# Target elastic constant C11 among crystals of space group P3m1

Which of 12 crystals of space group P3m1 has an elastic constant C11 of 233.1 GPa within 7.0 GPa is determined by PET-OMat-S calculations in UPET, one candidate at a time.

The volume per atom of each candidate is known from earlier calculations:

| candidate | volume per atom (Å³) |
|---|---|
| CuAg | 14.992 |
| ZnCd7Se8 | 29.121 |
| Ge5Sn2C | 23.909 |
| Fe3Co7 | 10.780 |
| Zn4TeS3 | 22.394 |
| SiGe2Sn3C2 | 20.561 |
| Hg6TeSeS4 | 29.186 |
| ZnCoO2 | 12.361 |
| Al3CoNiAg | 13.350 |
| Zn4Cd4SeS7 | 23.565 |
| Mn2NiSeS2 | 15.523 |
| HfSnC2 | 16.213 |

The choice is guided by earlier results for crystals of space group P3m1: where the volume per atom is larger, the elastic constant C11 is mostly lower.

The first candidate is ZnCd7Se8, with an elastic constant C11 of 66.3 GPa.

Too low, so we move to a smaller volume per atom: Al3CoNiAg, with 13.350 Å³, gives 236.4 GPa.

The result is within tolerance, and the search ends with this crystal after two runs.